The hunt for a set maximum gap near the Fermi level among hafnium-doped crystals

Calculations with r2SCAN+rVV10 in the unnamed plane-wave code are made one candidate at a time, to find which of 11 hafnium-doped crystals has a maximum gap near the Fermi level of 0.7 eV, within 0.1 eV.

Each candidate's distance to the site's neighbours has been calculated before, and the values are listed below.

```
candidate,crystal structure,defect,mean distance to neighbours (Å)
ZrTiO4,P2/c,"Hf-doped, cell of 36 atoms",2.07
ZnTe,zinc blende,"Hf-doped, cell of 32 atoms",2.79
ScAlInN3,P-3m1,"Hf-doped, cell of 48 atoms",2.21
InSe,P6_3/mmc,"Hf-doped, cell of 32 atoms",2.66
PbTiO3,P4mm,"Hf-doped, cell of 40 atoms",2.25
LaVO4,P2_1/c,"Hf-doped, cell of 24 atoms",1.97
Bi3SbTe6,R3m,"Hf-doped, cell of 40 atoms",2.92
ScTaO4,P2/c,"Hf-doped, cell of 24 atoms",2.09
Y3TaO7,Cmcm,"Hf-doped, cell of 44 atoms",2.06
ScAlN2,P-3m1,"Hf-doped, cell of 48 atoms",2.18
TiO2,Pnma,"Hf-doped, cell of 24 atoms",2.06
```

For hafnium-doped crystals, earlier calculations suggest that the maximum gap near the Fermi level is mostly smaller when the distance to the site's neighbours is larger. The choice of candidates follows that trend.

The first candidate is Hf-doped LaVO4, and its maximum gap near the Fermi level comes out as 2.6 eV. Too high, then. Next is Hf-doped PbTiO3, whose distance to the site's neighbours of 2.25 Å is larger, and it yields 2.6 eV. Above the target, then. Next in line is Hf-doped InSe, chosen for its larger distance to the site's neighbours of 2.66 Å, and it gives 0.7 eV. This is the crystal the search was looking for, found after three runs.